### The biaxial strain in the (0001) plane that gives ZrSiC2 (P3m1) a chosen minimum direct gap

The question here is at which biaxial strain in the (0001) plane the minimum direct gap of ZrSiC2 (P3m1) reaches 1.13 eV, within 0.02 eV. It is answered with HSE06@PBE calculations in GPAW. Before these calculations, each structure was relaxed with r2SCAN. Calculations for this entry are available only at -1.5, -0.75, 0, +0.75 and +1.5 %.

The first run, at +0.75 %, gives 1.03 eV.

This is too low, and since a single run does not show which way to go, a second one is made at -0.75 %, giving 0.82 eV.

Taking a straight line through the previous two runs, the target falls at about +1.46 %, and the closest setting that can be used, +1.5 %, produces 1.14 eV.

The result lies within the allowed deviation from the target, so the search ends after three runs.